The objective is a change in volume per atom of -3.0 % for Li2TaNbO6 (R3), to within 0.2 %, by adjusting the pressure. Each run is a PBEsol calculation in VASP 6.6.1. Calculations are available only at the following settings: 2, 4, 6 and 8 GPa.

A first calculation at 8 GPa yields -5.5 %.

The first run, at the extreme setting, fell short of the target. The search is thus confined to one side, and the next run, at 4 GPa, gives -3.0 %.

This meets the tolerance, and the search is complete after two runs.